The goal here is to find the pressure at which LiAlO2 (R-3m) has a density of 3.52 g/cm³, within 0.01 g/cm³. We answer this with rigid-ion Morse, using LAMMPS. Keep in mind that the settings are fixed in advance. Only 0, 1.5, 3 and 4.5 GPa can be used.

A first calculation at 0 GPa yields 3.44 g/cm³. At this point the value is too low. It is known that pressure raises the density, so the search moves to 1.5 GPa. The result there is 3.47 g/cm³. The last two runs define a straight line, which crosses the target at about 4.0 GPa. At 4.5 GPa, the nearest available setting, the result is 3.53 g/cm³. That is close enough to 3.52 g/cm³, and no further runs are needed.

The runs discussed above are gathered in the following table, listed in the order they were carried out.

| pressure (GPa) | density (g/cm³) |
|---|---|
| 0 | 3.44 |
| 1.5 | 3.47 |
| 4.5 | 3.53 |